The aim here is a volume per atom of 10.97 Å³ for MnCo (CsCl type), accurate to 0.05 Å³, and the setting to vary is the biaxial strain in the (111) plane. All runs use PBEsol in GPAW. It is worth stating the constraint explicitly: the only settings available for runs are -3, -1.5, 0, +1.5 and +3 %.

We begin at +3 % and obtain 11.67 Å³. The value so far is too high. Since stretching a crystal usually gives it more volume, the next setting should lie on the side this indicates, and so we take 0 %, which gives 11.17 Å³. From a linear estimate based on the last two runs, the target should lie near -1.2 %. The run at -1.5 %, as close as the settings allow, gives 10.95 Å³. This is within the tolerance, and the search is complete after three runs.